The question is at which biaxial strain in the (100) plane the volume per atom of Zn2GaCuTe4 (I-42m) reaches 28.74 Å³, within 0.04 Å³. This is answered by calculations with optB88-vdW in SIESTA 5.4.2. Apart from -1.6, -0.8, 0, +0.8 and +1.6 %, no settings are accessible to the runs.

A first calculation was made at +1.6 %, giving 29.12 Å³.

The value so far is too high. Since stretching a crystal usually gives it more volume, the next run uses 0 %, which gives 28.76 Å³. The target of 28.74 Å³ is thus met within tolerance, and the search stops here.